# Target ionisation energy search in single layers

Sought here is a crystal among 10 single layers with an ionisation energy of 5.70 eV, within 0.08 eV. Values come from PBE0@PBE in GPAW, one candidate at a time. All crystal structures had been relaxed with rev-vdW-DF2 before these calculations. The band gap of each candidate is known from earlier calculations, as listed below.

```
candidate,band gap (eV)
WTe2,2.3
Na2ReI6,3.2
WS2,3.1
SiC,4.0
WMoTe4,2.3
BaSnF4,5.9
InBr,3.9
AlTlBr4,4.2
WSe2,2.9
MoO3,3.9
```

Guiding the choice is a trend from earlier results for single layers: those with a larger band gap mostly have a higher ionisation energy.

First up: AlTlBr4, with an ionisation energy of 7.32 eV. Since the result exceeds the target, WS2 follows, with a smaller band gap of 3.1 eV, and yields 6.28 eV. That is too high, so a crystal with a smaller band gap is next: WSe2, whose band gap is 2.9 eV. It gives 5.71 eV. That matches the target of 5.70 eV, so this is the crystal the search was looking for. Total: three runs.